To locate the biaxial strain in the (0001) plane that brings the volume per atom of ZrTiS4 (P-3m1) to 20.2 Å³ (tolerance 0.1 Å³), we carried out a series of PBE+D3(BJ) calculations with GPAW. Calculations are available only at the following settings: 0, +1, +2 and +3 %.

The first run, at 0 %, gives 19.9 Å³. It is known that stretching a crystal usually gives it more volume. As the value so far was too low, the search moved to +1 %, where the result was 20.2 Å³. This lies within the tolerance of the target value, and the search therefore stops here.